# Adjusting share of N replaced by C to reach a chosen lattice parameter a in Zr3HfN4 (I4/mmm)

Aim of this series: the share of N replaced by C giving Zr3HfN4 (I4/mmm) a lattice parameter a of 6.5412 Å within 0.0070 Å, found from runs with PET-MAD-S 1.6 in UPET 0.3.1. Settings available for the runs: 0, 37.5, 50, 75 and 100 %. Nothing in between could be run.

Started at 100 %. Result: 6.6528 Å. The first run had used a setting at one end of the range, and its result was too high. Only settings on one side were left, so 50 % came next. It gave 6.5573 Å. The last two results, joined by a straight line, put the target near 42 %. The next run was at 37.5 %, the closest available, and gave 6.5387 Å. That met the target within the tolerance. The search was closed after three runs.